## Selecting from films that contain lead by minimum direct gap

Sought among 15 films that contain lead: a minimum direct gap of 2.7 eV, within 0.1 eV. Candidates are calculated one at a time with PBEsol in Quantum ESPRESSO.

Each candidate's mean nearest-neighbour distance is already known from earlier calculations:

\begin{tabular}{lrrr}
\hline
candidate & crystal structure & film & mean nearest-neighbour distance (Å) \\
\hline
MgPbSeS(11-20) & R3m & 6.0 Å & 2.5802 \\
PbS(110) & rock salt & 16.7 Å & 2.7904 \\
SnPb4Te3S2(11-20) & R-3m & 8.8 Å & 2.8587 \\
Pb6Te5Se(10-10) & P-3m1 & 7.8 Å & 2.9861 \\
PbSe(001) & rock salt & 9.3 Å & 2.9584 \\
Pb5Se4S(110) & I4/mmm & 6.1 Å & 2.7874 \\
ZnPbS2(11-20) & R3m & 7.8 Å & 2.3868 \\
Pb3Te2Se(10-10) & P-3m1 & 15.5 Å & 3.0129 \\
PbTe(001) & rock salt & 19.3 Å & 3.1010 \\
Pb3Se2S(100) & Immm & 4.3 Å & 2.7475 \\
MoPbO4(001) & I4\_1/a & 9.0 Å & 1.9002 \\
Pb5TeS4(110) & I4/m & 20.1 Å & 2.8171 \\
CdPb3S4(11-20) & R-3m & 8.2 Å & 2.6471 \\
Pb5SeS4(010) & Immm & 5.9 Å & 2.6891 \\
Pb5Se2S3(11-20) & R-3m & 4.2 Å & 2.7292 \\
\hline
\end{tabular}

Earlier results for films that contain lead show that a larger mean nearest-neighbour distance mostly goes with a smaller minimum direct gap. This guides the choice of candidates.

The first candidate, SnPb4Te3S2(11-20), gives 1.0 eV. Below the target, so a smaller mean nearest-neighbour distance is tried next. MoPbO4(001), at 1.9002 Å, gives 2.6 eV. Close enough to 2.7 eV, so this is the crystal sought.